**Share of Na replaced by Li needed for a chosen band gap in NaGaS2 (I-42d)**

The question is which share of Na replaced by Li gives NaGaS2 (I-42d) a band gap of 3.863 eV, within 0.020 eV. It was answered by calculations with HSE06@PBE in GPAW. Be aware that the structures were not relaxed with the same method. The relaxation was done earlier with PBEsol. Bear in mind that we can only look at 0, 25, 50, 75 and 100 %, since those are the settings for which runs can be done here.

At 25 %, the starting point, the result is 3.732 eV. The value is below the target. With only one point the direction is not yet known, so we tried 0 % next and got 3.625 eV. A straight line through the last two runs reaches the target at about 56 %. The nearest available setting is 50 %, which gives 3.859 eV. That is close enough to the target of 3.863 eV, and the search ends.